Among 11 crystals that contain silicon, one is sought whose minimum direct gap equals 0.833 eV to within 0.200 eV. Candidates are calculated in turn with HSE06@PBE, using GPAW. Before these calculations, the structures were relaxed with a different method, r2SCAN. Known in advance for all candidates is the mean atomic mass, as listed here:

| candidate | structure | mean atomic mass (u) |
|---|---|---|
| Si3Sn | R3m | 50.74 |
| HfCd4SiO8 | P2/m | 56.01 |
| HfSi3S8 | C2/m | 43.27 |
| Si7Sn | P-4m2 | 39.41 |
| HfZn2SiO6 | P2_1/c | 43.33 |
| NaAlSi2O6 | C2/c | 20.21 |
| SiGe3O8 | P2/m | 31.16 |
| SiC3 | P-4m2 | 16.03 |
| Mg3ZnSi2Ge2O12 | P1 | 26.59 |
| HfSi7C8 | Pm | 29.45 |
| HfSi3O8 | Fmm2 | 32.56 |

The selection is guided by a trend found earlier for crystals that contain silicon: those with a higher mean atomic mass tend to have a smaller minimum direct gap. For Mg3ZnSi2Ge2O12, the first candidate, the calculation yields 5.265 eV. This is too high, so a crystal with a higher mean atomic mass is taken next: Si3Sn, whose mean atomic mass is 50.74 u. It gives 0.915 eV. Its value lies within the tolerance, and this crystal is accordingly the one that was sought. The search required two runs.